### Finding the pressure that gives MgO (rock salt) a chosen electronic permittivity

Which pressure gives MgO (rock salt) an electronic permittivity of 3.13, within 0.01? To find out, we calculate the electronic permittivity with PBEsol in VASP 6.6.1 at several settings. Only the settings 0, 5, 10 and 20 GPa are open to calculation, and no values in between can be tried.

At 20 GPa, the starting point, the result is 3.05. Starting at an end of the range gave a value that was too low. That leaves a single direction to search in, and the next choice is 5 GPa. It yields 3.13. This is within the tolerance, and the search ends here after two runs.